We searched 12 crystals of space group I-4 for one with a band gap of 5.237 eV, within 0.200 eV, computing the band gap of each candidate in turn with PBE in GPAW 26.7.0. Earlier calculations provide the mean nearest-neighbour distance for the candidates, as summarised in the table.

| candidate | mean nearest-neighbour distance (Å) |
|---|---|
| In2CuAgSe4 | 2.53 |
| KGe2BiP4 | 2.49 |
| ZnGa2Se4 | 2.47 |
| BaCoSnTe4 | 2.78 |
| ScPO4 | 1.62 |
| Li2ZnSnS4 | 2.39 |
| Si4GePbN8 | 1.78 |
| Ba2WTeO8 | 1.98 |
| ScAlCdTe4 | 2.71 |
| Mg2SiGeN4 | 1.87 |
| SiGeO4 | 1.67 |
| Hf2ZnGeP4 | 2.46 |

Since crystals of space group I-4 with a larger mean nearest-neighbour distance have mostly shown a smaller band gap in earlier results, the candidates are chosen with this in mind. For KGe2BiP4, the first candidate, the band gap is 0.291 eV. This is too low, so we turned to a crystal with a smaller mean nearest-neighbour distance: ScPO4, whose mean nearest-neighbour distance is 1.62 Å, gives 5.141 eV. The result falls within the tolerance, so this is the crystal the search was looking for.